Selection of crystals that contain arsenic by effective hole mass

The aim is to identify, among 10 crystals that contain arsenic, a crystal whose effective hole mass is 0.362 mₑ within 0.010 mₑ. Calculations with LAK in VASP 6.6.1 are performed on one candidate at a time. Earlier calculations provide the band gap of each candidate, as listed in the following table.

| candidate | band gap (eV) |
|---|---|
| GaAlAs2 (P3m1) | 1.606 |
| In3BAs2P2 (Pmm2) | 0.468 |
| CsZnAs (P-6m2) | 0.749 |
| AlGaInAs3 (P3m1) | 0.792 |
| Al5AsP4 (I-4m2) | 2.266 |
| BaZnAsF (P4/nmm) | 0.797 |
| GaInAsP (P-4m2) | 1.021 |
| Al4AsP3 (P-43m) | 2.062 |
| Al5As2P3 (I-4m2) | 2.200 |
| Ga3As2P (I-4m2) | 1.470 |

Prior results for crystals that contain arsenic suggest that the effective hole mass is mostly larger where the band gap is larger, and the search makes use of this relation. For CsZnAs, the first candidate, the effective hole mass is found to be 0.195 mₑ. As the result is too low, GaAlAs2 is chosen next, its band gap of 1.606 eV being larger. It produces 0.227 mₑ. Since the value falls short of the target, the search turns to a crystal with a larger band gap, namely Al5AsP4 (2.266 eV). The result is 0.408 mₑ. According to a straight line through the two most recent results, the target corresponds to a band gap of about 2.098 eV. The candidate closest to this value is Al4AsP3, with 2.062 eV, and it produces 0.357 mₑ. The result matches the target of 0.362 mₑ, so this crystal is the one sought, found after four runs.